Aim of this series: the biaxial strain in the (001) plane giving Al2SbAs (P-4m2) an in-plane stress of −0.8 GPa within 0.2 GPa, found from runs with MACE-MPA-0 in MACE. Only the settings -2, -1, +1 and +2 % were available for runs.

The first run, at −2 %, gave −1.6 GPa. Since the value was too low and more stretching needs more tensile stress, the setting was moved to −1 %. That run gave −0.8 GPa. The result lay within the tolerance, so the search stopped there.